# Exercise: tuning the volume per atom of TiCoSi (P-62m) through the strain along [1-100] under uniaxial stress

We want the strain along [1-100] under uniaxial stress at which TiCoSi (P-62m) has a volume per atom of 12.79 Å³. A deviation of up to 0.01 Å³ is acceptable. The calculations use PBE in VASP 6.6.1. The allowed settings are -3, -2, -1 and 0 %, and no others.

Start with a run at 0 %. This gives 12.96 Å³.

The value so far is too high. We know that stretching a crystal usually gives it more volume. This tells us which side to search. The next setting is -1 %, and it gives 12.90 Å³.

A straight line through the last two runs reaches the target at about -2.8 %. The nearest available setting is -3 %. It gives 12.79 Å³.

This lies within the tolerance, so we are done.